Screening films that contain germanium for a chosen ionisation energy

Question: which of the 12 films that contain germanium has an ionisation energy of 4.83 eV, within 0.09 eV? I calculate the ionisation energy with PBEsol in GPAW, one candidate at a time. Table of mean nearest-neighbour distance for the candidates, taken from earlier calculations:

| candidate | crystal structure | film | mean nearest-neighbour distance (Å) |
|---|---|---|---|
| ZnGeN2(100) | Pna2_1 | 13.6 Å | 1.8698 |
| Ge15Sb2N18(0001) | – | 8 Å, Sb at the surface | 1.9206 |
| PtGeO3(010) | Cc | 11.7 Å | 1.8906 |
| Ge5C(11-20) | P3m1 | 7.5 Å | 2.2160 |
| SiGeN2O(100) | P2_1 | 14.4 Å | 1.6972 |
| Si3GeC2(100) | Imm2 | 9.6 Å | 1.9521 |
| Sc2GeS4(100) | I-4m2 | 5.2 Å | 2.4268 |
| Al4GeO8(001) | C2/m | 22.7 Å | 1.8007 |
| Ge3Sn2Te3Se2(010) | Cm | 6.3 Å | 2.6549 |
| Ag2GeS3(010) | Cmc2_1 | 10.4 Å | 2.2902 |
| Ge2SnSe2S(11-20) | P3m1 | 5.9 Å | 2.4800 |
| Sr2Ca2SiGe(100) | Pmn2_1 | 7.4 Å | 2.9530 |

For films that contain germanium, earlier results suggest that the ionisation energy is mostly lower where the mean nearest-neighbour distance is larger. I pick candidates on that basis.

For SiGeN2O(100), the first candidate, the ionisation energy is 6.85 eV.

Too high, so next a crystal with a larger mean nearest-neighbour distance: Ge2SnSe2S(11-20), at 2.4800 Å. It gives 4.59 eV.

Drawing a straight line through the last two points, I expect the target near a mean nearest-neighbour distance of 2.3969 Å. I take Sc2GeS4(100) (2.4268 Å) and get 5.02 eV.

Stopping the search. The rule I followed, together with the results so far, points to a mean nearest-neighbour distance between 2.4268 Å and 2.4800 Å for the crystal I am after. I have no untried candidate in that window. Of everything I computed, Sc2GeS4(100) came closest, at 5.02 eV.